## Which of the crystals of space group I-42d has the wanted effective hole mass

Goal: find among 12 crystals of space group I-42d one with an effective hole mass of 1.431 mₑ within 0.040 mₑ. Candidates are calculated one after another using LDA in VASP.

Known minimum direct gaps from earlier calculations, listed by candidate:

| candidate | minimum direct gap (eV) |
|---|---|
| AuBS2 | 1.72 |
| AgPN2 | 2.79 |
| B2CS | 1.20 |
| CaTiN2 | 2.54 |
| CaSiN2 | 4.13 |
| TiCdN2 | 2.53 |
| MgSiP2 | 1.13 |
| Si2PbN4 | 1.18 |
| B2SeC | 0.58 |
| MgSiAs2 | 1.05 |
| TiZnN2 | 2.45 |
| MgSiN2 | 3.57 |

Guide for this search: among crystals of space group I-42d, those with a larger minimum direct gap mostly have a larger effective hole mass. This comes from earlier results.

Candidate 1 is CaTiN2. The calculated effective hole mass is 1.010 mₑ. The result is below the target. MgSiN2 has a larger minimum direct gap (3.57 eV) and is tried next. It gives 1.447 mₑ. This crystal fits. The search is complete after two runs.